The task is to identify which of 10 crystals that contain barium has a maximum zone-centre phonon frequency without LO shift of 701 cm⁻¹, within 40 cm⁻¹. The maximum zone-centre phonon frequency without LO shift is calculated for one candidate at a time with PBE in SIESTA 5.4.2. For all candidates, the mean atomic mass is available in advance, as given in the following table.

```
candidate,structure,mean atomic mass (u)
BaCd3S4,Pm-3m,75.4
BaTe,rock salt,132.5
BaMoO3,cubic perovskite,56.3
BaS,NiAs type,84.7
BaAlSiH,P3m1,48.4
BaN2,I4/mmm,55.1
Ba2HgO3,C2/c,87.2
BaInPt,P-6m2,149.1
BaS,rock salt,84.7
Ba2TaGaO6,P4/mmm,62.1
```

For crystals that contain barium, earlier results indicate that the maximum zone-centre phonon frequency without LO shift is mostly lower where the mean atomic mass is higher. This trend is used to select the next candidate.

The initial candidate is BaAlSiH, which gives 1260 cm⁻¹.

With the result too high, a candidate with a higher mean atomic mass is selected, namely Ba2HgO3 at 87.2 u. It yields 473 cm⁻¹.

The linear estimate based on the last two results corresponds to a mean atomic mass of approximately 76.0 u. The next candidate is therefore BaCd3S4, with 75.4 u, which gives 318 cm⁻¹.

The value for BaCd3S4 departs from the target in the direction opposite to that expected. Factors other than the mean atomic mass are therefore involved. The search is continued. With the result too low, a candidate with a lower mean atomic mass is selected, namely BaN2 at 55.1 u. It yields 1489 cm⁻¹.

A linear estimate from the last two results places the target near a mean atomic mass of 68.8 u. The closest remaining candidate is Ba2TaGaO6, at 62.1 u. Its result is 684 cm⁻¹.

This satisfies the target: Ba2TaGaO6 gives 684 cm⁻¹. The search ends here.